The task is to find, among 10 arsenic-doped crystals, a crystal with a gap between filled and empty levels of 1.5 eV, give or take 0.1 eV. We compute the candidates one by one with HSE06 in the unnamed plane-wave code.

Earlier calculations give the change in volume per atom of each candidate. They are listed below.

```
candidate,crystal structure,defect,change in volume (%)
Ba3ZnN2O,P4/mmm,"As-doped, cell of 28 atoms",5.1
TaNO,P2_1/c,"As-doped, cell of 48 atoms",3.2
Cu2HgSiTe4,I-42m,"As-doped, cell of 32 atoms",-1.6
ZnAl2O4,spinel,"As-doped, cell of 28 atoms",3.4
MgGeN2,Pna2_1,"As-doped, cell of 32 atoms",5.1
Sr2Ca2BiSbO,I4mm,"As-doped, cell of 35 atoms",-1.5
BaYAgTe3,Cmcm,"As-doped, cell of 36 atoms",-0.8
InN,wurtzite,"As-doped, cell of 48 atoms",-0.4
Bi2SeO2,I4/mmm,"As-doped, cell of 45 atoms",0.6
AgInTe2,I-42d,"As-doped, cell of 32 atoms",-1.6
```

Earlier results for arsenic-doped crystals show that a larger change in volume per atom mostly goes with a larger gap between filled and empty levels. This guides the choice.

1. We calculate As-doped Cu2HgSiTe4 first and get 0.0 eV.
2. This is too low, so we pick a crystal with a larger change in volume per atom: As-doped TaNO, at 3.2 %. It gives 2.0 eV.
3. Since the result is too high, the next candidate has a smaller change in volume per atom: As-doped Bi2SeO2, at 0.6 %, giving 1.4 eV.

This crystal is the one we were looking for.